Which of 11 films with (110) faces has a surface energy of 1.036 J/m², within 0.050 J/m²? We calculate the surface energy with PET-MAD-S 1.6 in UPET 0.3.1, one candidate at a time. The mean nearest-neighbour distance of each candidate is known from earlier calculations and is listed below.

```
candidate     crystal structure    film  mean nearest-neighbour distance (Å)
HgSe(110)           zinc blende  11.1 Å                               2.6333
AlCu3(110)                Fm-3m   6.2 Å                               2.4740
ZrInCN(110)              P4/mmm   7.0 Å                               2.2391
Li(110)                     bcc   4.9 Å                               2.8842
NaBr(110)             rock salt   4.3 Å                               2.7954
YCu(110)              CsCl type   4.8 Å                               2.7481
MgCuBi(110)        half-Heusler   4.5 Å                               2.5861
BeSnAs2(110)              I-42d   7.9 Å                               2.3312
MoC(110)            zinc blende  14.8 Å                               1.9998
SnS2(110)                 I-42d   7.8 Å                               2.3425
AlP(110)            zinc blende  11.7 Å                               2.3425
```

In earlier results for films with (110) faces, the mean nearest-neighbour distance and the surface energy mostly move in opposite directions, so a larger mean nearest-neighbour distance points to a lower surface energy. This guides the choice. For BeSnAs2(110), the first candidate, the calculated surface energy is 0.843 J/m². The value lies below the target. We therefore choose a crystal with a smaller mean nearest-neighbour distance, namely ZrInCN(110) (2.2391 Å), which gives 1.027 J/m². That is close enough to 1.036 J/m², and the search among the crystals is complete.